# Search among silver-doped crystals for a given change in volume per atom

This search goes through 8 silver-doped crystals, one at a time, until one shows a change in volume per atom of 1.71 % within 0.10 %. Method: LDA in VASP 6.6.1.

From earlier calculations, distance to the site's neighbours for each candidate is as follows.

```
candidate  crystal structure                      defect  mean distance to neighbours (Å)
Mg2PtO4                 Imma  Ag-doped, cell of 28 atoms                            2.127
MgAl2Ir              Heusler  Ag-doped, cell of 32 atoms                            2.619
Al6NiRu                P-6m2  Ag-doped, cell of 32 atoms                            2.696
AlCuPt2               P4/mmm  Ag-doped, cell of 32 atoms                            2.694
AlCu                    R-3m  Ag-doped, cell of 32 atoms                            2.705
BaMg14Ga                Amm2  Ag-doped, cell of 32 atoms                            3.121
YCu4Pt                 F-43m  Ag-doped, cell of 24 atoms                            2.517
Al2CdTe4                 I-4  Ag-doped, cell of 35 atoms                            2.710
```

Earlier results for silver-doped crystals show that those with a larger distance to the site's neighbours mostly have a smaller change in volume per atom. This guides the choice. Starting with Ag-doped MgAl2Ir: 0.03 %. Since the value is too low, Ag-doped Mg2PtO4 is tried next for its smaller distance to the site's neighbours of 2.127 Å. It gives 2.51 %. Since the value is too high, Ag-doped YCu4Pt is tried next for its larger distance to the site's neighbours of 2.517 Å. It gives 1.89 %. Search closed without a match. The results so far and the search rule put the wanted distance to the site's neighbours between 2.517 Å and 2.619 Å, but no untried candidate falls in that range. Closest: Ag-doped YCu4Pt, at 1.89 %.